**Finding the share of Mo replaced by Ta that gives MoN (WC type) a chosen lattice parameter a**

For MoN (WC type) I look for the share of Mo replaced by Ta at which the lattice parameter a comes to 2.8942 Å, within 0.0060 Å, using PBEsol calculations in VASP. Keep in mind that the only settings I am able to compute are 0, 33.3, 66.7 and 100 %.

At 100 % I obtain 2.9261 Å.

My first run used a setting at one end of the range, and the value came out too high. That leaves settings on one side only, so I try 33.3 % next, which gives 2.8795 Å.

The linear estimate from the last two runs is about 54 %. The nearest setting I can use is 66.7 %, and there I obtain 2.9077 Å.

The target 2.8942 Å lies between the results for 33.3 % and 66.7 %, which are neighbouring settings, but neither is close enough. The nearer of the two is 66.7 %, with 2.9077 Å. A straight line between them would reach the target at about 51 %.